The pressure needed for a chosen lattice parameter a in TiSiGe (Fdd2)

Target: a lattice parameter a of 4.8337 Å for TiSiGe (Fdd2), with a tolerance of 0.0030 Å. We vary the pressure and calculate each case with PET-OMAD-S in UPET 0.3.1. The settings we can actually compute are 0, 1.5, 3 and 4.5 GPa, and no others.

At 0 GPa the result is 4.8760 Å. So far the result is too high. The physics helps here: pressure usually shortens the lattice parameters. Following that, we run 1.5 GPa and obtain 4.8552 Å. Fit a straight line to the last two results and the target lands at roughly 3.1 GPa. At 3 GPa, the nearest setting, we get 4.8355 Å. The result matches 4.8337 Å within the tolerance, which ends the search after three runs.